Calculations with PET-MAD-S 1.6 in UPET 0.3.1 are used to determine the pressure at which the mean nearest-neighbour distance of ZnS (R3m) equals 2.281 Å, within 0.004 Å. Only a limited set of settings is available for the calculations, namely 0, 3, 6 and 9 GPa.

At 0 GPa, the calculation yields 2.334 Å. It is known that pressure usually brings the atoms closer together. With the current value too high, the setting is therefore moved to 3 GPa, and 2.306 Å is obtained. A straight line through the last two runs reaches the target at about 5.7 GPa. The nearest available setting is 6 GPa, which gives 2.281 Å. The required value, 2.281 Å, is reproduced within the tolerance, and the search is concluded.